For Si4GeC3 (Cm), the strain along [010] under uniaxial stress is varied until the calculated volume per atom equals 12.771 Å³ within 0.010 Å³. All runs use PBE in VASP 6.6.1. Calculations are available only at the settings -1.5, -0.75, 0, +0.75 and +1.5 %.

The search begins at 0 %, where the result is 12.837 Å³. The value so far is too high. Since stretching a crystal usually gives it more volume, the next run used -0.75 %, which gave 12.769 Å³. The result falls within the tolerance, which ends the search after two runs.